The aim here is to find, among 10 crystals that contain zinc, one with a longitudinal speed of sound of 3.41 km/s to within 0.10 km/s. Each candidate is calculated in turn using PET-OMat-S in UPET. For guidance, the table below gives the known mean atomic mass of every candidate.

| candidate | structure | mean atomic mass (u) |
|---|---|---|
| Zn2AlAuTe4 | I-42m | 108.1 |
| Zn2Ge2Sb3P | C2 | 84.0 |
| Mg3ZnO4 | Pm-3m | 25.3 |
| ZnIn3Se3S | Pm-3m | 84.9 |
| ZnWPb2O6 | Fm-3m | 76.0 |
| ScZnAsSe | R3m | 66.1 |
| MgZnCd2Se4 | Pm | 78.8 |
| Mg3ZnSi2 | Pn-3m | 32.4 |
| SrZnGaPt | R3m | 104.5 |
| ZnCdHgS3 | Cm | 79.1 |

Looking at earlier results for crystals that contain zinc, a higher mean atomic mass usually comes with a lower longitudinal speed of sound. The search makes use of this.

Our first calculation, for Mg3ZnSi2, yields 6.42 km/s.

The last result is too high, which points to a crystal with a higher mean atomic mass. For Zn2Ge2Sb3P, with 84.0 u, we get 4.12 km/s.

The last two results, joined by a straight line, suggest a mean atomic mass of about 99.9 u. The closest remaining match is SrZnGaPt, with 104.5 u, giving 3.46 km/s.

It therefore matches the target of 3.41 km/s, and the search is complete.